We seek, among 13 crystals that contain bismuth, one whose band gap is 1.69 eV within 0.10 eV, calculating the band gap of one candidate at a time with HSE06@PBE in GPAW. Structural relaxation was done separately, with PBEsol. Already available for all candidates is the mean atomic mass:

```
candidate                  mean atomic mass (u)
BaBiBrO2 (I4mm)                            91.6
Li6BiAsO8 (P2)                             28.3
AlBiSe3 (R3c)                              94.6
Ca3BiCl3 (Pm-3m)                           62.2
LaAl2BiO6 (P4/nbm)                         49.8
AlBiO3 (cubic perovskite)                  56.8
AgBiO2 (P6_3/mmc)                          87.2
KMgBi (P4/nmm)                             90.8
Bi4BrNO4 (C2/m)                            99.4
Cs3BiSbBr9 (P3m1)                         103.5
AgBiTeSe (R3m)                            130.9
Sr2CaBi2 (P-3m1)                          126.7
LiZr2BiS6 (Pmm2)                           59.1
```

Among crystals that contain bismuth, a higher mean atomic mass has mostly gone with a smaller band gap in earlier results. The choice of candidate follows this trend.

First, AgBiTeSe. Result: 1.24 eV.

Below the target, so the choice moves to a lower mean atomic mass. Sr2CaBi2 (126.7 u) gives 0.65 eV.

With Sr2CaBi2, the result moved away from the target. The rule of thumb fails here, so mean atomic mass is not the only factor. The search continues. Since the last result is too low, the next candidate has a lower mean atomic mass: Bi4BrNO4, at 99.4 u, giving 1.25 eV.

A straight line through the last two results puts the target at a mean atomic mass of about 79.4 u. Nearest among those left: AgBiO2 (87.2 u), which gives 1.71 eV.

The result matches the target 1.69 eV, so this is the crystal looked for. The search stops after four runs.